**Selecting one of the crystals that contain zinc by its effective hole mass**

Which of 11 crystals that contain zinc has an effective hole mass of 0.287 mₑ, within 0.010 mₑ? The effective hole mass is calculated for one candidate at a time with GLLB-SC in GPAW. All structures used here had previously been relaxed with PBEsol.

The following values of band gap come from earlier calculations on the candidates.

| candidate | structure | band gap (eV) |
|---|---|---|
| ZnTe | P6_3mc | 2.115 |
| ZnBeS2 | P3m1 | 4.896 |
| MgZn5Te3S3 | P3m1 | 1.115 |
| Zn4TeSe2S | P-42m | 2.028 |
| ZnS | P6_3mc | 3.786 |
| MgZn2SeS2 | I-4m2 | 3.558 |
| ZnCd6S7 | Cm | 2.454 |
| ZnCdHg2S4 | P3m1 | 1.185 |
| Zn2HgTe3 | P3m1 | 0.752 |
| Mg3ZnSi4As8 | P1 | 1.973 |
| MgZnCd2Te3S | P1 | 2.210 |

In earlier results for crystals that contain zinc, band gap and effective hole mass have mostly risen together, a larger band gap going with a larger effective hole mass. This helps decide which candidate to try.

The search starts with Mg3ZnSi4As8, whose effective hole mass comes out as 0.306 mₑ. Since the value is too high, the search turns to a smaller band gap, choosing ZnCdHg2S4 (1.185 eV). It gives 0.291 mₑ. Since the value is within the tolerance, this crystal is the answer, and no further crystals need to be checked.